I looked for the biaxial strain in the (001) plane at which the mean nearest-neighbour distance of Ba2TiSnO6 (Amm2) hits 2.1298 Å (tolerance 0.0005 Å), using PET-MAD-S 1.6 in UPET 0.3.1. Runs are only available at -1, -0.5, 0, +0.5 and +1 %.

First run at −0.5 %, result 2.1215 Å.

So far the result is too low. Because stretching a crystal usually moves its atoms apart, the setting moves to 0 %, which gives 2.1259 Å.

The last two runs, joined by a straight line, put the target near +0.44 %. The closest available, +0.5 %, gives 2.1284 Å.

A linear estimate from the last two runs points to about +0.78 %, so I ran the nearest setting, +1 %: 2.1296 Å.

That is within the tolerance, so the search stops here.